The aim was a mean nearest-neighbour distance of 1.442 Å for InCuH2O2 (P-4m2), within 0.001 Å, by varying the pressure. Calculations used PBE+D3(BJ) in GPAW 26.7.0. Only 0, 2, 4, 6 and 8 GPa are available as settings for the runs.

A first calculation at 0 GPa yields 1.458 Å.

The current result is too high. Because pressure usually brings the atoms closer together, the search moved to 2 GPa, which gave 1.452 Å.

A straight line through the last two runs points to about 5.3 GPa. The run at 6 GPa, the nearest setting, gives 1.442 Å.

The search stops here, since the result matches 1.442 Å within the tolerance.

Each run from the steps above is given in the table below, in the order performed.

```
pressure (GPa)  mean nearest-neighbour distance (Å)
0                                             1.458
2                                             1.452
6                                             1.442
```